Among 9 crystals of two elements, we look for one with a density of 6.42 g/cm³, within 0.10 g/cm³. Each candidate is calculated in turn with PET-OMAD-S+D3(BJ) in UPET.

The candidates and their known mean atomic masses are as follows.

| candidate | structure | mean atomic mass (u) |
|---|---|---|
| SrS | rock salt | 60 |
| BSb | zinc blende | 66 |
| InN | wurtzite | 64 |
| SiC | R3m | 20 |
| BAs | zinc blende | 43 |
| SnO2 | Fd-3m | 50 |
| LiF | rock salt | 13 |
| CdF2 | fluorite | 50 |
| OsO4 | C2/c | 51 |

Previous work on crystals of two elements shows that their mean atomic masses and densities mostly increase together, which guides the selection. We begin with OsO4. Its density comes out as 5.48 g/cm³. This is too low, so a crystal with a higher mean atomic mass is next: SrS, with 60 u. It gives 3.88 g/cm³. For SrS the value went the wrong way, although the rule of thumb suggested otherwise. The mean atomic mass alone does not decide the outcome. To raise the result, we choose BSb, whose mean atomic mass of 66 u is higher. The calculation gives 6.36 g/cm³. This result lies within the tolerance, which identifies the crystal being searched for.